Sr2CaF6 (Immm): adjusting the biaxial strain in the (001) plane to reach a given mean nearest-neighbour distance

In this exercise we ask at which biaxial strain in the (001) plane the mean nearest-neighbour distance of Sr2CaF6 (Immm) reaches 2.4103 Å, within 0.0007 Å. We answer the question with PBEsol calculations in the unnamed plane-wave code. The set of possible settings is fixed: runs can be made at 0, +1.2, +2.4 and +3.6 %, but not at any other value.

A first run at 0 % gives a value of 2.3993 Å. Our current result is too low, and we know that stretching a crystal usually moves its atoms apart. This tells us which side of the range to search, and the next run, with +2.4 %, gives 2.4089 Å.

The last step went in the right direction but not far enough, so we go on to +3.6 %, which gives 2.4123 Å. Although the target of 2.4103 Å lies between the results for +2.4 % and +3.6 %, which are neighbours among the available settings, neither result is close enough to count. The best we can report is +2.4 %, giving 2.4089 Å. Interpolating linearly between the two results suggests that the target would be reached at about +2.9 %.